For ZrTiO4 (Cmmm) we ask which strain along [001] under uniaxial stress gives a minimum direct gap of 2.261 eV within 0.004 eV. The answer comes from a series of LDA calculations carried out in VASP. The available settings are -1.5, 0, +1.5 and +3 %, and no others can be used for a run.

The first run, at +3 %, gives 2.209 eV. The first run used a setting at one end of the range, and its value came out too low. That leaves only settings on one side, so the next run uses +1.5 %, which gives 2.233 eV.

Drawing a straight line through the last two points, we expect the target at about -0.2 %. At 0 %, the nearest setting we can use, the result is 2.261 eV. Since this lies within the tolerance, we stop here.